A minimum direct gap of 5.231 eV, within 0.100 eV, is sought among 10 crystals that contain scandium. The minimum direct gap of each candidate is obtained separately from an r2SCAN+D3(BJ)-ATM calculation in the unnamed code.

Earlier calculations give the mean nearest-neighbour distance of each candidate, as listed in the table below.

| candidate | mean nearest-neighbour distance (Å) |
|---|---|
| LaScO3 (Pnma) | 2.152 |
| Sc2SiGeO7 (Cm) | 1.744 |
| YSc4N5 (I4/m) | 2.218 |
| ScSbTe3 (P2/m) | 2.922 |
| YSc2In2N5 (R3m) | 2.295 |
| Y2ScInN4 (C2/m) | 2.329 |
| YSc2AlN4 (Cm) | 2.137 |
| Sc4InN5 (I4/m) | 2.203 |
| ScHfTaO6 (P4_2nm) | 2.010 |
| Sc3InO6 (R-3) | 2.066 |

Earlier results for crystals that contain scandium show that those with a larger mean nearest-neighbour distance mostly have a smaller minimum direct gap, and this guides the choice of candidates.

The search opens with Sc3InO6, for which the result is 4.702 eV.

The value is too low, which points to a smaller mean nearest-neighbour distance. The next choice, ScHfTaO6 at 2.010 Å, yields 4.041 eV.

Contrary to the rule of thumb, ScHfTaO6 took the result further from the target, which shows that the mean nearest-neighbour distance does not decide the matter alone. The search goes on. Since the result lies below the target, the next candidate should have a smaller mean nearest-neighbour distance. The crystal Sc2SiGeO7, with 1.744 Å, gives 5.218 eV.

This meets the target of 5.231 eV within the tolerance, so this crystal is the match, after three runs.